# Setting the density of Si2GeSn (P-4m2) through the biaxial strain in the (001) plane

Which biaxial strain in the (001) plane brings the density of Si2GeSn (P-4m2) to 4.121 g/cm³? We accept anything within 0.007 g/cm³. To find out, we run GFN1-xTB in tblite 0.8.0. There are runs at -2, -1, 0, +1 and +2 %. Those are the only settings we can use.

Start with -2 %. The value comes out at 4.191 g/cm³. Right now we are too high. From physics, stretching a crystal usually lowers its density. So the next run should use -1 %. That run gives 4.155 g/cm³.

The last two runs define a straight line. That line reaches the target around -0.1 %. So we go to 0 %, which gives 4.120 g/cm³. This meets the target 4.121 g/cm³ within the tolerance. No more runs are needed.